This section determines the strain along [010] under uniaxial stress at which GaInO3 (Cm) has a volume per atom of 12.483 Å³, within 0.010 Å³, using PET-OMat-S in UPET. At present, runs can be set up at -3.6, -2.4, -1.2 and 0 % only.

The search begins at -1.2 %, which gives 12.678 Å³.

It is known that stretching a crystal usually gives it more volume. As the current value is too high, the next setting is -2.4 %, and it gives 12.574 Å³.

Drawing a straight line through the last two results puts the target near -3.4 %, so the next run is at -3.6 %. It gives 12.481 Å³.

This lies within the tolerance, and the search ends here.